Among 14 crystals of space group C2 that contain sulfur, one is sought with a maximum zone-centre phonon frequency without LO shift of 547.7 cm⁻¹, within 30.0 cm⁻¹. Since each maximum zone-centre phonon frequency without LO shift must be calculated with PBEsol in VASP, the candidates are taken one by one. The table below lists the mean nearest-neighbour distance of every candidate, taken from earlier calculations.

```
candidate    mean nearest-neighbour distance (Å)
GaPSe2S2                                    2.15
Cu3PSe2S2                                   2.21
InPSe2S2                                    2.19
ZrHfSe2S2                                   2.42
MgAlInTe2S2                                 2.43
In2Cu2SeS3                                  2.35
Te8S                                        2.77
SiGeS2O2                                    1.86
HfTiSe2S2                                   2.32
Ga2Cu2TeS3                                  2.32
Al2Au2SeS3                                  2.31
NaCuH2S2                                    1.73
HfSnSe2S2                                   2.43
ZnAlInTe2S2                                 2.42
```

The choice is guided by earlier results for crystals of space group C2 that contain sulfur, which show that those with a larger mean nearest-neighbour distance mostly have a lower maximum zone-centre phonon frequency without LO shift.

We begin with ZnAlInTe2S2, which gives 428.8 cm⁻¹. The value is below the target, which points to a smaller mean nearest-neighbour distance. Accordingly, In2Cu2SeS3 (mean nearest-neighbour distance 2.35 Å) is calculated and gives 310.0 cm⁻¹. For In2Cu2SeS3, the value moved away from the target, contrary to the rule of thumb. Evidently the mean nearest-neighbour distance does not decide the outcome alone, and the search goes on. Since the value lies below the target, Cu3PSe2S2 follows, with its smaller mean nearest-neighbour distance of 2.21 Å. It yields 430.0 cm⁻¹. The last two results indicate, by a linear estimate, a mean nearest-neighbour distance of roughly 2.07 Å. Among those left, GaPSe2S2 with 2.15 Å is nearest, and its result is 523.9 cm⁻¹. This crystal is therefore the one that was sought, and the search ends here.